We seek the biaxial strain in the (100) plane at which Ga8Se5S3 (Cm) has a band gap of 1.438 eV, within 0.020 eV. The calculations use PBE+D3(BJ) in GPAW. The search is limited to the settings -3.6, -2.4, -1.2 and 0 %.

A run at 0 % comes first. It returns 1.040 eV. An extreme setting was tried first. The value there is too low. Only one direction is left open. Setting -1.2 % is run next. It yields 1.320 eV. This moved toward the target but did not reach it. The next setting is -2.4 %, beyond the last. It yields 1.427 eV. The target of 1.438 eV is met within the tolerance. The search stops here.